# Searching crystals that contain arsenic for a crystal of given volume per atom

I looked for a crystal among 9 crystals that contain arsenic whose volume per atom is 20.86 Å³ to within 0.50 Å³, computing one at a time with r2SCAN in GPAW. Known mean atomic mass of each candidate:

```
candidate,structure,mean atomic mass (u)
Al2AsP,P-6m2,40.0
Al2AsN,P3m1,35.7
Cs3As,P6_3/mmc,118.4
Al2Ga6As7P,Cm,64.2
ZnSnAs2,I-42d,83.5
Zn3AsP,Cmme,60.4
GaIn3Sb2As2,Pmm2,100.9
SrIn2As2,P6_3/mmc,93.4
In2BSbAs2,I-4m2,85.3
```

Going by past results for crystals that contain arsenic, those with a higher mean atomic mass mostly show a larger volume per atom, and the candidate is chosen accordingly.

Starting with In2BSbAs2: 24.84 Å³. Too high. A lower mean atomic mass should help, so Al2Ga6As7P (64.2 u) comes next and yields 22.60 Å³. Linear estimate: the target sits at a mean atomic mass near 47.8 u. Of the remaining candidates, Al2AsP (40.0 u) is closest, giving 17.06 Å³. By a linear estimate the target needs a mean atomic mass of about 56.6 u. I ran Zn3AsP (60.4 u), the nearest remaining, and got 18.93 Å³. Short answer: no hit. If the results so far and the search rule hold, the wanted crystal should have its mean atomic mass between 60.4 u and 64.2 u, and the untried candidates all lie outside that range. Closest result: Al2Ga6As7P with 22.60 Å³.